Among 12 single layers, a crystal with an ionisation energy of 4.566 eV ± 0.090 eV is sought. Candidates are calculated one after another using Quantum ESPRESSO 7.5 at the vdW-DF-cx level. All structures were relaxed beforehand with PBE, and these geometries were kept for the present calculations.

The band gap of each candidate is known from earlier calculations and is listed below.

| candidate | band gap (eV) |
|---|---|
| GeTe | 0.87 |
| HfS2 | 1.32 |
| Y2Te3 | 1.20 |
| Hf2Se3S | 0.67 |
| Y2Se3 | 2.09 |
| Ge4TeSe3 | 1.03 |
| ScSbTe2Se | 0.96 |
| Y2S3 | 2.55 |
| Hf2SeS3 | 0.95 |
| Ge2TeSe | 0.99 |
| HfSeS | 0.69 |
| GeSe | 1.17 |

In earlier results for single layers, the band gap and the ionisation energy mostly rise together: a larger band gap goes with a higher ionisation energy. This trend is used in selecting the next candidate.

GeTe was calculated first and yielded 4.383 eV.

Being below the target, the result points to a larger band gap. For Ge2TeSe (band gap 0.99 eV), the calculation gave 4.497 eV.

This crystal reproduces 4.566 eV within the tolerance and is therefore the one that was looked for.